## Determination of the share of Zn replaced by Hg that gives ZnSe (wurtzite) a specified lattice parameter c

The question considered here is the share of Zn replaced by Hg at which ZnSe (wurtzite) attains a lattice parameter c of 7.1519 Å, with a tolerance of 0.0300 Å. Calculations with r2SCAN, carried out in the unnamed plane-wave code, are used to answer it. Calculations are available only at 0, 25, 50, 75 and 100 %.

The search begins at 25 %, where the result is 6.7365 Å. The value is lower than the target. To establish which way to proceed, a second calculation is performed at 75 %, which yields 7.0321 Å. A straight line through the two most recent results suggests the target near 95 %. The closest available setting is at 100 %, and there the value is 7.1497 Å. This is within the tolerance of the target, and the search ends here.